Looking through crystals that contain tantalum for a given mean nearest-neighbour distance

The goal is a mean nearest-neighbour distance of 1.963 Å, with a tolerance of 0.020 Å, among 10 crystals that contain tantalum. We work through them one by one with PBEsol calculations in VASP. Here's the mean atomic mass of each candidate, known before we start.

| candidate | structure | mean atomic mass (u) |
|---|---|---|
| TaNbAs2 | Pmm2 | 106 |
| TaNbV2O8 | P-4m2 | 42 |
| TaAgN2 | R-3m | 79 |
| TaMoN | R3m | 97 |
| TaIr3 | Cu3Au type | 189 |
| TiTa2CN2 | P-3m1 | 75 |
| TaW3C4 | Pm-3m | 98 |
| Ti2TaNbSi8 | C222 | 50 |
| TaMo2N3 | R32 | 69 |
| Ta2NbP3 | Amm2 | 91 |

We can lean on what is known for crystals that contain tantalum. There, those with a higher mean atomic mass have mostly shown a larger mean nearest-neighbour distance, and this guides the choice. The first candidate is TaMoN, which gives 2.135 Å. Too high. We go to a lower mean atomic mass and take TaMo2N3, whose mean atomic mass is 69 u. That gives 2.180 Å. Against what the rule of thumb suggests, TaMo2N3 takes us further from the target, which shows the mean atomic mass isn't the whole story. Since that's too high, we look for a lower mean atomic mass. For TaNbV2O8 the mean atomic mass is 42 u, and the result is 1.972 Å. So this crystal is the match, and the search ends after three runs.